# Adjustment of pressure to a target band gap in SiO2 (P4_32_12)

Calculations with HSEsol, carried out in VASP, are used to find the pressure at which SiO2 (P4_32_12) has a band gap of 7.47 eV, to within 0.02 eV. All calculations use structures relaxed beforehand with PBEsol. At settings other than 0, 2.5, 5, 7.5 and 10 GPa, no runs could be done.

The search begins at 0 GPa, where the result is 7.31 eV.

The first run was made at one end of the available range of settings, and its value was too low. Only settings on one side therefore remain, and the next run, at 2.5 GPa, gives 7.48 eV.

This result is close enough to the target of 7.47 eV, so the search stops here, after two runs in total.

Between the runs, exactly 7.47 eV is reached at an interpolated setting of about 2.35 GPa.